Here, 8 crystals of space group Cmmm are candidates, and the task is to find one whose volume per atom is 16.712 Å³, within 0.200 Å³. Volume per atom is calculated for each in turn with MS-PBEl in VASP. For every candidate, the mean atomic mass is known in advance:

\begin{tabular}{lr}
\hline
candidate & mean atomic mass (u) \\
\hline
TaWSi2Ge2 & 94.37 \\
InWO4 & 60.44 \\
ScTaO4 & 48.32 \\
WMoSi2Ge2 & 80.20 \\
TiW & 115.85 \\
VW & 117.39 \\
ScNbO4 & 33.64 \\
TaW & 182.39 \\
\hline
\end{tabular}

Guiding the choice here is a trend from earlier results for crystals of space group Cmmm, in which a higher mean atomic mass mostly comes with a larger volume per atom.

Starting with VW, the volume per atom comes out as 14.566 Å³. Too low. Next comes TaW, whose mean atomic mass is higher at 182.39 u, and it gives 16.575 Å³. That value lies within the tolerance, and the search among crystals ends here after two runs.